# Searching over the strain along [001] under uniaxial stress for a wanted mean nearest-neighbour distance of BC2N (P222_1)

At which strain along [001] under uniaxial stress does the mean nearest-neighbour distance of BC2N (P222_1) reach 1.5490 Å, within 0.0005 Å? We answer this with calculations using MACE-MPA-0+D3(BJ) in MACE 0.3.16. Settings in between cannot be run. The allowed settings are -1, 0, +1 and +2 %.

At 0 %, the first run gives 1.5522 Å. The result so far is too high. We know that stretching a crystal usually moves its atoms apart. So the next run uses -1 %. It gives 1.5493 Å. The value lies within the tolerance. We stop after two runs.